Tuning the transverse strain of TaZn2 (cubic Laves) by strain along [111] under uniaxial stress

At what strain along [111] under uniaxial stress would the transverse strain of TaZn2 (cubic Laves) reach 0.206 %, within 0.020 %? Calculations with PBE in SIESTA 5.4.2 were used to find out. Only a fixed set of settings was available for the simulations: -1, -0.5, +0.5 and +1 %.

At -0.5 %, the starting point, the result was 0.093 %.

The value so far was too low. Since a crystal that is stretched in one direction usually shrinks across it, the next run used -1 %, which gave 0.213 %.

The value was within the tolerance of the target, which ended the search after two runs.

The runs, interpolated, placed exactly 0.206 % near -0.971 %.